This entry searches 13 films that contain silicon for a work function of 3.455 eV. A deviation of 0.060 eV is accepted. Each candidate is calculated in turn with PBEsol in VASP.

The table below lists one value per candidate. That value is the mean nearest-neighbour distance, taken from earlier calculations.

<table>
<tr><th>candidate</th><th>crystal structure</th><th>film</th><th>mean nearest-neighbour distance (Å)</th></tr>
<tr><td>CoNiIrSi6(100)</td><td>I4mm</td><td>7.7 Å</td><td>2.31</td></tr>
<tr><td>HfCoSi(110)</td><td>half-Heusler</td><td>8.1 Å</td><td>2.35</td></tr>
<tr><td>Ni2SiGe(010)</td><td>Pmc2_1</td><td>11.3 Å</td><td>2.28</td></tr>
<tr><td>NiIrSi2(110)</td><td>Pmm2</td><td>8.9 Å</td><td>2.33</td></tr>
<tr><td>TiSi(100)</td><td>Cmmm</td><td>9.0 Å</td><td>2.62</td></tr>
<tr><td>Hf2SiSn(010)</td><td>P2_1/m</td><td>5.9 Å</td><td>2.64</td></tr>
<tr><td>ScHfSi(10-10)</td><td>P6_3/mmc</td><td>12.1 Å</td><td>2.75</td></tr>
<tr><td>LaOs2Si2(100)</td><td>I4/mmm</td><td>8.4 Å</td><td>2.52</td></tr>
<tr><td>CaPd2Si2(100)</td><td>I4/mmm</td><td>4.2 Å</td><td>2.49</td></tr>
<tr><td>CoRuSi2(001)</td><td>P2_1</td><td>13.7 Å</td><td>2.33</td></tr>
<tr><td>PtIrSiGe(100)</td><td>Pmn2_1</td><td>7.2 Å</td><td>2.37</td></tr>
<tr><td>TaSiGe(0001)</td><td>P3_212</td><td>13.3 Å</td><td>2.60</td></tr>
<tr><td>BaPtSi(001)</td><td>–</td><td>10 Å, Pt at the surface</td><td>2.59</td></tr>
</table>

This search draws on earlier results for films that contain silicon. In those, the work function was mostly smaller when the mean nearest-neighbour distance was larger. The next candidate is chosen accordingly.

First, Hf2SiSn(010) is calculated. It gives 4.085 eV. The target is lower. Hence ScHfSi(10-10) is tried, whose mean nearest-neighbour distance is larger at 2.75 Å. Its value is 3.433 eV. This crystal is the one that was looked for.